### Which of the crystals of space group I4/mmm that contain tungsten reaches the wanted elastic constant C33

Task: among 12 crystals of space group I4/mmm that contain tungsten, find one whose elastic constant C33 is 286.56 GPa, within 20.00 GPa. The elastic constant C33 comes from MACE-MPA-0 calculations in MACE, done one at a time.

For each candidate, the formation energy is already known from previous calculations. The table lists these values.

\begin{tabular}{lr}
\hline
candidate & formation energy (eV/atom) \\
\hline
TaW2 & -0.1047 \\
W2MoN3 & -0.1442 \\
TaCr2W2 & 0.0485 \\
Hf2WC3 & -0.6347 \\
HfW2N3 & -0.6593 \\
WAs2 & 0.1912 \\
Zr2WC3 & -0.5369 \\
Hf2W3N5 & -0.7258 \\
Nb2WMo2 & -0.0899 \\
TaNb2W2 & -0.0779 \\
AgW4 & 0.4425 \\
WSi2 & -0.3662 \\
\hline
\end{tabular}

In crystals of space group I4/mmm that contain tungsten, as earlier results show, the elastic constant C33 mostly falls as the formation energy rises: a higher formation energy goes with a lower elastic constant C33. This guides the search.

1. First comes Hf2W3N5, with an elastic constant C33 of 401.59 GPa.
2. The value lies above the target, so the next candidate needs a higher formation energy. Zr2WC3, with -0.5369 eV/atom, gives 653.93 GPa.
3. For Zr2WC3 the value went the wrong way, contrary to the rule of thumb. The formation energy alone does not decide the outcome, and the search continues. Since the value is too high, AgW4 is chosen next for its higher formation energy, 0.4425 eV/atom. It gives 295.04 GPa.

This is the crystal the search was aiming for.